### Setting share of Zn replaced by Ag to reach a chosen density in Nb4Zn3Al6Si3 (Pmm2)

This brief records a search for the share of Zn replaced by Ag that brings the density of Nb4Zn3Al6Si3 (Pmm2) to 5.82 g/cm³, to within 0.03 g/cm³, using PBE as implemented in CP2K. The admissible settings are limited to 0, 33.3, 66.7 and 100 %.

The run at 0 % returns 5.46 g/cm³. An extreme setting was used for the first run, and the resulting value fell short of the target. The remaining settings all lie on one side of it. Of these, 33.3 % came next and gave 5.62 g/cm³. On a linear estimate from the last two runs, about 75 % is required. The run at 66.7 %, closest to this, gives 5.83 g/cm³. The value is sufficiently close to the target of 5.82 g/cm³, and the search is complete after three runs.